# Solution: the biaxial strain in the (010) plane needed for a given in-plane stress of AlB2N3 (Cmc2_1)

We look for the biaxial strain in the (010) plane that brings the in-plane stress of AlB2N3 (Cmc2_1) to 8.527 GPa, allowing a deviation of 0.900 GPa. Each run uses MACE-MPA-0 in MACE. Only the settings -1.6, -0.8, +0.8 and +1.6 % are available for the runs, so the answer has to be one of these.

The first run, at -1.6 %, gives -9.256 GPa. It is known that more stretching needs more tensile stress. Since the value so far is too low, this points the search toward -0.8 %, and that setting gives -4.577 GPa.

From a straight line through the two latest points, the target should be near +1.44 %. At +1.6 %, the nearest possible setting, we get 8.693 GPa. This meets the target of 8.527 GPa within the tolerance, and the search ends.

Every calculation mentioned above appears in the table below, listed in the order it was run.

| strain (%) | in-plane stress (GPa) |
|---|---|
| -1.6 | -9.256 |
| -0.8 | -4.577 |
| 1.6 | 8.693 |